The band gap of GaAlN2 (Pm) depends on the biaxial strain in the (100) plane. Target: 1.851 eV, tolerance 0.010 eV. Each run is a PBEsol calculation in VASP 6.6.1. We can run at -1.5, -0.75, 0, +0.75 and +1.5 % and at no other setting.

We begin at 0 % and get 1.791 eV.

That is too low. One run does not show which way to go, so a second run is made at +1.5 %. It gives 1.635 eV.

The last two points, joined by a straight line, hit the target near -0.58 %. Next run: -0.75 %. Result: 1.821 eV.

The change helped but fell short. A run further out, at -1.5 %, gives 1.846 eV.

That meets the target of 1.851 eV within the tolerance. No further runs are needed.

All runs are listed below in the order they were made.

```
strain (%),band gap (eV)
0,1.791
1.5,1.635
-0.75,1.821
-1.5,1.846
```